### Screening of crystals of space group P2_1/m that contain oxygen for a target band gap

Question: which of 12 crystals of space group P2_1/m that contain oxygen has a band gap of 4.26 eV, within 0.20 eV? The band gap is calculated with PBE in VASP, one candidate at a time. Table: mean nearest-neighbour distance of the candidates, from earlier calculations.

\begin{tabular}{lr}
\hline
candidate & mean nearest-neighbour distance (Å) \\
\hline
LaScO3 & 2.10 \\
HfSiO4 & 1.75 \\
Li4H3IO3 & 1.50 \\
TiVO4 & 1.80 \\
ZrHfO4 & 2.07 \\
ZrTiO4 & 1.98 \\
ReMoO6 & 1.85 \\
Fe2TeO & 2.10 \\
HfNbO4 & 2.07 \\
Y2Si2O7 & 1.74 \\
Na2ScPCO7 & 1.63 \\
InAg2AuO2 & 2.12 \\
\hline
\end{tabular}

Earlier results for crystals of space group P2_1/m that contain oxygen show that those with a larger mean nearest-neighbour distance mostly have a smaller band gap. This guides the choice of candidates.

1. Starting with ZrTiO4 gives 2.81 eV.
2. Below target, so the next choice is ReMoO6, with a smaller mean nearest-neighbour distance of 1.85 Å. It yields 0.00 eV.
3. With ReMoO6, the result moved away from the target instead of toward it. The mean nearest-neighbour distance alone does not decide, and the search is continued. Since the result falls short of the target, the search turns to Li4H3IO3, whose mean nearest-neighbour distance is smaller, at 1.50 Å. Its result is 4.36 eV.

This meets the target within the tolerance, and the search among the crystals ends here.